Adjusting the pressure to reach a target lattice parameter a in Hg2BrN (R3m)

Here we search for the pressure that gives Hg2BrN (R3m) a lattice parameter a of 3.853 Å, to within 0.008 Å. The calculations are done with PBE+D4, using CP2K 2026.2. To answer this, we work with a short list of settings: 0, 2, 4 and 8 GPa. No other settings can be used for the runs.

The first run, at 0 GPa, gives 3.918 Å.

At this point the result is too high. Here a basic fact helps us: pressure usually shortens the lattice parameters. Following it, we choose 2 GPa for the next run and obtain 3.871 Å.

The last step went the right way but not far enough, so the next run is at 8 GPa, further on. It gives 3.767 Å.

Since the target is between what we found at 2 GPa and at 8 GPa, we next run at 4 GPa, which sits between these settings. The result is 3.831 Å.

The search ends without a matching setting. The target of 3.853 Å lies between the results for 2 GPa and 4 GPa, which are neighbouring settings, but neither result is within the tolerance. The closer of the two is 2 GPa, with 3.871 Å. A straight line between the two results would reach the target at about 2.9 GPa.